8 crystals that contain scandium are candidates. Target longitudinal speed of sound: 7.16 km/s, within 0.04 km/s. Each is calculated in turn with SevenNet-0+D3(BJ) in SevenNet 0.13.0. The candidates, with mean atomic mass as already known:

| candidate | structure | mean atomic mass (u) |
|---|---|---|
| LaY2ScO6 | R3 | 45.77 |
| Sc2InN3 | Immm | 41.13 |
| YScAlN3 | P3m1 | 33.81 |
| ScTaGe2O8 | I-4m2 | 41.60 |
| Sc2AlGaO6 | Cm | 28.26 |
| YScInN3 | Cmcm | 48.45 |
| ScAlGa2O6 | R3 | 30.74 |
| ScTaSiGeO8 | I-4m2 | 37.88 |

For crystals that contain scandium, earlier results link a higher mean atomic mass mostly to a lower longitudinal speed of sound, which guides the next choice. Start with YScAlN3. Its longitudinal speed of sound is 8.37 km/s. To bring the result down, LaY2ScO6 was tried, having a higher mean atomic mass of 45.77 u. It gives 6.32 km/s. Linear estimate from the last two results: mean atomic mass about 40.87 u. Closest remaining is Sc2InN3, at 41.13 u, giving 7.43 km/s. The last two results, joined by a straight line, reach the target at a mean atomic mass of approximately 42.26 u. The next candidate is therefore ScTaGe2O8 (41.60 u), giving 7.17 km/s. Done: ScTaGe2O8 gives 7.17 km/s, in four runs.